The aim is to find, among 10 crystals that contain tin, a crystal whose band gap is 2.036 eV within 0.090 eV. We use r2SCAN in VASP 6.6.1 and calculate one candidate at a time. We took the structures as relaxed with PBE and did not relax them again. The mean atomic mass is already known for every candidate and is listed below.

| candidate | structure | mean atomic mass (u) |
|---|---|---|
| LuNi4Sn | F-43m | 88.1 |
| ZrSnSe2S2 | C2 | 72.0 |
| TiSnO4 | Cmmm | 38.4 |
| Sr2SnPbO6 | P4/mmm | 59.7 |
| YMn6Si3Ge2Sn | P-6m2 | 59.0 |
| TiSi2SnO8 | Imm2 | 29.2 |
| Mg3Sn3Se2S4 | P2/c | 59.6 |
| BaSc2SnO6 | R3 | 44.2 |
| Ti2Ge3SnO9 | P4/mmm | 38.4 |
| TiSnPbC | P3m1 | 96.4 |

For crystals that contain tin, earlier results suggest that as the mean atomic mass rises, the band gap tends to fall. That helps in choosing which candidate to try. We start with Sr2SnPbO6, which gives 0.000 eV. Since the value is too low, we move to TiSnO4, which has a lower mean atomic mass (38.4 u). The result is 2.034 eV. TiSnO4 gives 2.034 eV, which meets the target. We needed two runs.